Calculations with PBEsol in VASP 6.6.1 were run to find the biaxial strain in the (001) plane that brought the density of Nb3V2N5 (I4/mmm) to 7.80 g/cm³ within 0.01 g/cm³. The calculations could be set up at -1.5, -1, -0.5 and 0 % and at no other settings.

A first calculation at 0 % returned 7.64 g/cm³.

The last result was too low. The next setting, −0.5 %, was chosen on the side indicated by the fact that stretching a crystal usually lowers its density. It gave 7.69 g/cm³.

A straight line through the last two runs reached the target at about −1.60 %. The nearest available setting was −1.5 %, which gave 7.80 g/cm³.

The tolerance was met, and the search ended here.